Among crystals that contain selenium, a crystal with a given band gap

Here 9 crystals that contain selenium are searched for a band gap of 1.094 eV, within 0.060 eV, with one candidate at a time calculated by HSE06+D3 in VASP 6.6.1.

Listed below is the mean atomic mass of every candidate, which is known in advance.

```
candidate    structure  mean atomic mass (u)
Al3InSe4            Cm                    64
SbAs3Te4Se2         Pm                   101
InSe               R3m                    97
MoSe2              R3m                    85
Ga4Se3S             Pm                    68
BiSe2             C2/m                   122
Sb2Te2Se          R-3m                   116
Zr2Sn2SeS7        P3m1                    60
ZnSe            P6_222                    72
```

Earlier results for crystals that contain selenium show that those with a higher mean atomic mass mostly have a smaller band gap, which guides the choice among these candidates.

For SbAs3Te4Se2, the first candidate, the result is 0.475 eV. Next, because the value is too low, comes ZnSe, whose mean atomic mass of 72 u is lower. Its result is 1.723 eV. Taking a straight line through the last two results, a mean atomic mass of about 87 u should meet the target. This makes MoSe2, at 85 u, the next choice, and it gives 1.472 eV. Too high a result calls for a higher mean atomic mass, and InSe, with 97 u, gives 1.217 eV. No crystal was found. According to the guiding rule and the values computed so far, the wanted structure should have a mean atomic mass between 97 u and 101 u, but no untried candidate has a value in that range. The closest result was the 1.217 eV obtained for InSe.